For Sr2SnO4 (I4/mmm), the biaxial strain in the (001) plane is sought at which the volume per atom equals 15.26 Å³ to within 0.02 Å³. The calculations use CHGNet 0.3.0 in the chgnet package. Calculations are possible at -0.5, 0, +0.5 and +1 % and at no other settings.

Starting at 0 %, the result is 15.36 Å³. As stretching a crystal usually gives it more volume, and the present result is too high, the setting −0.5 % lies on the appropriate side. Its run gives 15.26 Å³. Since this is within the tolerance, the search is closed, having taken two runs in total.